Search over strain along [010] under uniaxial stress for AlCuAgPt (Pmmm): the uniaxial stress should come to 0.24 GPa within 0.05 GPa. Calculations: optB88-vdW, CP2K. The available settings are -1, -0.5, +0.5 and +1 %, and no runs can be made at other values.

At -1 % the calculation gives -0.55 GPa.

The last result is too low, and more stretching needs more tensile stress. The next run therefore uses +0.5 % and gives 0.26 GPa.

That is near enough to 0.24 GPa, so the search ends after two runs.